For TaV4WC6 (P-6), the biaxial strain in the (0001) plane that gives a density of 8.909 g/cm³, within 0.020 g/cm³, is sought here with PET-OMat-S in UPET 0.3.1. The accessible settings are limited to -1.6, -0.8, 0, +0.8 and +1.6 %, and no intermediate values can be run.

Starting at -0.8 %, the result is 9.120 g/cm³. Physically, stretching a crystal usually lowers its density. The value so far being too high, the next run uses 0 % and produces 9.011 g/cm³.

Next, a linear estimate through the last two runs gives about +0.75 %, so the run is made at +0.8 %, the nearest available. It gives 8.902 g/cm³. The search is complete, since this value is within the tolerance.